Which of these 11 crystals that contain gallium has an effective electron mass of 0.669 mₑ, give or take 0.020 mₑ? We work through them one by one with PBE runs in SIESTA. Structures come from an earlier relaxation with PBEsol.

Each candidate's band gap is known from previous calculations and listed below.

| candidate | structure | band gap (eV) |
|---|---|---|
| LiLa4GaO8 | C2/m | 2.80 |
| AlGa3O6 | Cm | 2.69 |
| YAl6GaN8 | C2/m | 2.73 |
| Y2AlGaN4 | Cm | 1.39 |
| ScGaO3 | C2/m | 3.50 |
| GaIn2BN4 | Pm | 0.84 |
| Y2GaInO6 | R3 | 2.88 |
| Al3Ga2As4P | I-4m2 | 1.32 |
| Sc2Ga5InN8 | P-42m | 2.16 |
| Y2ScAlGaN5 | Cm | 0.99 |
| ScGaSi2O7 | C2 | 4.17 |

In earlier results for crystals that contain gallium, those with a larger band gap mostly showed a larger effective electron mass. So we lean on the band gap when choosing.

We started with Y2AlGaN4. Its effective electron mass comes out at 0.204 mₑ. Too low, so we chose ScGaO3, with a larger band gap of 3.50 eV. It gives 0.450 mₑ. That falls short. Trying a larger band gap with ScGaSi2O7 (4.17 eV) gives 0.665 mₑ. ScGaSi2O7 does it, with 0.665 mₑ. That is three runs in total.